The aim was to find, among 15 crystals of space group P-43m that contain selenium, one whose refractive index is 2.65 to within 0.03. I used PBEsol in VASP 6.6.1 and calculated one candidate at a time. Values of the band gap from earlier calculations are available for all candidates. They are listed here.

```
candidate   band gap (eV)
Be4SeS3               2.4
Be4Se3S               2.4
KNa7Se4               2.0
Mg3ZnSe4              2.1
Na3CaLuSe4            2.3
NaLi7Se4              2.9
Be4Se3O               1.4
NbCu3Se4              1.3
Zn3BeSe4              1.8
K7NaSe4               2.0
Mg3PbSe4              1.3
MgBe3Se4              2.6
Cs4SeS4               1.5
NbAg3Se4              1.4
MgZn3Se4              1.5
```

For crystals of space group P-43m that contain selenium, earlier results indicate that a larger band gap mostly goes with a smaller value of refractive index, and I chose the candidates with this in mind.

1. My first calculation was for NaLi7Se4. The result is 2.09.
2. Too low, so I looked for a smaller band gap and took Zn3BeSe4 (1.8 eV). The result is 2.64.

This crystal meets the target of 2.65, and I ended the search here.